# Matching a wanted mean nearest-neighbour distance within a set of crystals that contain germanium

Among 12 crystals that contain germanium, one was sought whose mean nearest-neighbour distance came to 2.3859 Å, to within 0.0400 Å. The candidates were calculated one by one with PBE, using Quantum ESPRESSO.

Before the search, the mean atomic mass of every candidate was available. These values are listed in the table that follows.

```
candidate          mean atomic mass (u)
PdMoGe (P4/nmm)                    91.7
Hf4Co7Ge6 (Im-3m)                  91.9
Ca3GeO (Pm-3m)                     41.8
ZrHfGe2O8 (I-4)                    45.2
Mg2ZrGeO6 (R3)                     30.8
CsGeI3 (P4/mbm)                   117.2
ZnGeAsP (R3m)                      61.0
Y2SiGeO7 (Pm)                      35.5
GeSe (rock salt)                   75.8
GeC (zinc blende)                  42.3
CaRu2Ge2 (I4/mmm)                  77.5
Co4Si3Ge (R3)                      49.1
```

Earlier results for crystals that contain germanium had shown that those with a higher mean atomic mass mostly had a larger mean nearest-neighbour distance, and this guided the choice. Starting with PdMoGe, the calculation gave 2.6042 Å. The value lay above the target. The next candidate therefore had a lower mean atomic mass: CaRu2Ge2, with 77.5 u, which gave 2.6140 Å. The result for CaRu2Ge2 moved away from the target, against the rule of thumb, so the mean atomic mass was not all that counted. The search went on. As the value was above the target, ZnGeAsP was calculated next, having a lower mean atomic mass, 61.0 u. It gave 2.4096 Å. This crystal matched the target, and the search was complete after three runs.